Setting the distance to the site's neighbours of NbAl3 (I4/mmm) by varying the share of Al replaced by In

The task is to find the share of Al replaced by In at which NbAl3 (I4/mmm) has a distance to the site's neighbours of 2.901 Å, to within 0.001 Å. Each run uses optPBE-vdW in VASP. Runs can only be done at 0, 2.08, 3.7 and 6.67 %. Nothing in between is available.

The first run, at 3.7 %, gives 2.903 Å. With the value too high and no trend from one run, the next calculation at 0 % gives 2.843 Å.

With the target bracketed by 0 % and 3.7 %, the next setting is 2.08 %. The result is 2.901 Å. After three runs, the setting 2.08 % gives 2.901 Å and meets the target.